Choosing the biaxial strain in the (001) plane for a target strain normal to the plane in Mo2SeS3 (P2_1/m)

We want to know at what biaxial strain in the (001) plane the strain normal to the plane of Mo2SeS3 (P2_1/m) comes to 1.16 %, give or take 0.10 %. To find out, we run LDA in CP2K 2026.2. Calculations are limited to this set: -2.4, -1.2, +1.2 and +2.4 %.

At +1.2 %, our first calculation gives −0.55 %. We know that a crystal that is stretched in a plane usually gets thinner across it. With the current value too low, that points towards −2.4 %, and the run there gives 1.17 %. The result lies within the tolerance, which completes the search.